The task is to find, among 9 tellurium-doped crystals, a crystal whose change in volume per atom is 3.6 % within 0.1 %. Calculations with rVV10 in the unnamed code treat one candidate after another.

The candidates and their distances to the site's neighbours, as found in earlier calculations, are these:

```
candidate   crystal structure                      defect  mean distance to neighbours (Å)
GeS2                 P4_2/nmc  Te-doped, cell of 24 atoms                             2.60
TiNbSe                 P4/nmm  Te-doped, cell of 24 atoms                             2.86
InSe                 P6_3/mmc  Te-doped, cell of 32 atoms                             2.85
Mo2SBr2                  Cmcm  Te-doped, cell of 30 atoms                             2.80
GeSe                     Pnma  Te-doped, cell of 32 atoms                             2.88
ZrMoSe4                 P-6m2  Te-doped, cell of 24 atoms                             2.92
CuSiO3                   Pmma  Te-doped, cell of 40 atoms                             2.06
TaPt3Se4S4               P3m1  Te-doped, cell of 36 atoms                             2.90
PbI2                     P3m1  Te-doped, cell of 36 atoms                             3.16
```

For tellurium-doped crystals, previous calculations show a trend: as the distance to the site's neighbours rises, the change in volume per atom mostly falls. A larger distance to the site's neighbours therefore suggests a smaller change in volume per atom.

For Te-doped GeSe, calculated first, the result is 2.0 %. This is too low, so a crystal with a smaller distance to the site's neighbours is next: Te-doped GeS2, with 2.60 Å. It gives 3.6 %. With a value this close to the target of 3.6 %, this crystal is the answer, found after two runs.